Among 13 crystals that contain nitrogen I want to find one with a mean nearest-neighbour distance of 2.7597 Å, within 0.0300 Å. The mean nearest-neighbour distance is computed with MACE-MPA-0 in MACE 0.3.16 for one candidate after another.

Each candidate comes with a known mean atomic mass, given in this table.

```
candidate,mean atomic mass (u)
InPb2N (P6_3/mmc),136
SrBiNO2 (I4/mcm),69
Ta4Nb4SiCN4 (C222),85
BeSiN2 (Pna2_1),16
BeCN2 (I-42d),12
CuSeCN (R3m),42
Ga5P4N (R3m),49
Y2C3N6 (C2/m),27
Hf2NbCr2N5 (R3m),62
Sc2Si3N4O3 (P-42_1m),23
TiVN2 (P-3m1),32
Hf8Al2C3N3 (P-3m1),97
Sc3AlGaN5 (Cm),30
```

Earlier results for crystals that contain nitrogen show that those with a higher mean atomic mass mostly have a larger mean nearest-neighbour distance. I use this to guide my choice. My first choice is Sc2Si3N4O3, with a result of 1.7665 Å. Too low, then. I move to InPb2N, whose mean atomic mass is higher at 136 u, and get 2.7757 Å. That is within the tolerance, so this is the crystal I was looking for.